Search over pressure for a target density of ZnCu2GeSe4 (I-42m)

The aim is to find the pressure at which ZnCu2GeSe4 (I-42m) has a density of 5.78 g/cm³ to within 0.02 g/cm³. Each run is a PBE calculation in VASP. Calculations are available only at 0, 2, 4 and 6 GPa.

At 0 GPa, the first calculation yields 5.33 g/cm³. The value so far is too low. Since pressure raises the density, the next run uses 4 GPa, which gives 5.65 g/cm³. A straight line through the two latest results crosses the target at roughly 5.6 GPa. With 6 GPa as the nearest available setting, the run gives 5.79 g/cm³. This meets the target within the tolerance, which ends the search.